This workflow searches for the pressure that brings the volume per atom of ZnHg6S7 (I-4m2) to 23.87 Å³ (tolerance 0.03 Å³). Each run is an LDA calculation in VASP. Runs are possible at 0, 0.5, 1 and 2 GPa and at no other setting.

Starting at 1 GPa gives a value of 23.53 Å³.

Because pressure lowers the volume per atom and the current value is too low, the workflow selects 0 GPa as the next setting. It returns 23.86 Å³. The result is close enough to 23.87 Å³, and the search stops here after two runs.